Target: a volume per atom of 28.155 Å³ (within 0.010 Å³) for AlIn2SbAs2 (Imm2). The strain along [001] under uniaxial stress is varied and each setting is calculated with PET-OMAD-S in UPET. Calculations are available only at -3, -2, -1 and 0 %.

A first calculation at 0 % yields 28.392 Å³.

The value so far is too high. Since stretching a crystal usually gives it more volume, the next run uses -1 %, which gives 28.303 Å³.

By linear estimate from the last two runs, the target lies near -2.7 %. The run at -3 %, the closest setting available, gives 28.154 Å³.

This is within the tolerance of the target, and the search ends after three runs.